Among 14 films that contain germanium, one with an electron affinity of 3.65 eV, within 0.07 eV, was sought. Candidates were calculated one after another with PBE in VASP. Earlier calculations had already given the mean nearest-neighbour distance for every candidate. These values are shown in the table.

| candidate | crystal structure | film | mean nearest-neighbour distance (Å) |
|---|---|---|---|
| Sc2GeTe4(100) | I-4m2 | 8.9 Å | 2.8167 |
| SiGeO4(001) | P2_1/c | 7.1 Å | 1.7089 |
| GeTe(11-20) | – | 13 Å, Ge at the surface | 2.8093 |
| GeSnO4(100) | Pmn2_1 | 9.3 Å | 1.9123 |
| Al4GeO8(001) | C2/m | 22.9 Å | 1.8054 |
| Zr2Pt2SiGe(11-20) | R3m | 8.7 Å | 2.5745 |
| MgGeP2(110) | I-42d | 8.2 Å | 2.3574 |
| Sr3Cd3Ge3Te8S4(100) | – | 13 Å, S at the surface | 2.6530 |
| Ge2Sn2Te3Se(010) | Cm | 8.6 Å | 2.7756 |
| Zn3Si2GeN6(10-10) | P31m | 9.4 Å | 1.7918 |
| CoIrSiGe(100) | P2_1 | 4.6 Å | 2.3143 |
| Ge2PbTe3(11-20) | – | 13 Å, Pb at the surface | 2.9108 |
| Mg2Ge(111) | antifluorite | 14.8 Å | 2.7458 |
| Si3GeO8(001) | Immm | 9.2 Å | 1.7659 |

Earlier results for films that contain germanium showed that those with a larger mean nearest-neighbour distance mostly had a smaller electron affinity. This trend guided the choice of candidates.

1. The search began with Al4GeO8(001), which gave 4.63 eV.
2. The result lay above the target. The next candidate, MgGeP2(110), had a larger mean nearest-neighbour distance (2.3574 Å) and gave 4.36 eV.
3. Too high. A larger mean nearest-neighbour distance was sought, and Ge2Sn2Te3Se(010), at 2.7756 Å, gave 3.99 eV.
4. Since the value exceeded the target, Ge2PbTe3(11-20) was chosen for its larger mean nearest-neighbour distance of 2.9108 Å. Its result was 3.65 eV.

It matched 3.65 eV within the tolerance, which identified it as the crystal looked for. The search took four runs.